### A target minimum direct gap for TlPbI2Br (Pmmm) and the pressure that yields it

The minimum direct gap of TlPbI2Br (Pmmm) depends on the pressure. We look for the pressure that gives 2.199 eV, within 0.020 eV. For this we run GLLB-SC calculations in GPAW 26.7.0. These calculations start from structures relaxed with r2SCAN. Settings in between cannot be run. The allowed settings are 0, 0.5, 1, 1.5 and 2 GPa.

At 0 GPa, the first run gives 2.664 eV. The first run was made at an extreme setting. Its result was too high. That leaves only the settings on one side. The next choice is 0.5 GPa, which gives 2.526 eV.

A linear estimate from the last two runs points to about 1.68 GPa. We take the nearest setting, 1.5 GPa. The result is 2.299 eV. A straight line through the last two runs reaches the target at about 1.94 GPa. The nearest available setting is 2 GPa. It gives 2.201 eV. The tolerance is met. The search took four runs in total.